A search among crystals that contain silicon for a given minimum direct gap

The task is to find, among 10 crystals that contain silicon, a crystal with a minimum direct gap of 2.4 eV, within 0.2 eV. Candidates are calculated one at a time with PBE in Quantum ESPRESSO. Prior to these calculations, the structures were relaxed with PBEsol. The table below gives the known mean atomic mass of each candidate.

| candidate | structure | mean atomic mass (u) |
|---|---|---|
| SiGe | P3m1 | 50.4 |
| TiSiC2 | P3m1 | 25.0 |
| SiGeO4 | I4_1md | 27.5 |
| SiGe7 | P-43m | 67.1 |
| Si3SnO8 | Cmmm | 27.6 |
| Mg2SiGeO6 | R3 | 24.5 |
| ZrSi3O8 | Cmmm | 25.3 |
| SiSnC2 | P3m1 | 42.7 |
| SnSiO4 | F-43m | 35.1 |
| SiO2 | P2_13 | 20.0 |

Earlier results for crystals that contain silicon show that a higher mean atomic mass mostly comes with a smaller minimum direct gap. This trend guides the choice of candidates.

Candidate 1 is Si3SnO8, and the result is 3.4 eV. This is above the target, so the next candidate has a higher mean atomic mass: SnSiO4 (F-43m), with a mean atomic mass of 35.1 u. It gives 3.0 eV. A linear estimate based on the last two results points to a mean atomic mass of about 46.4 u, and SiSnC2, the nearest remaining candidate at 42.7 u, yields 2.1 eV. The search ends without a match. From the results so far and the rule that guided the search, the wanted crystal should have a mean atomic mass between 35.1 u and 42.7 u, but none of the untried candidates lies in that interval. The closest result was that of SiSnC2, at 2.1 eV.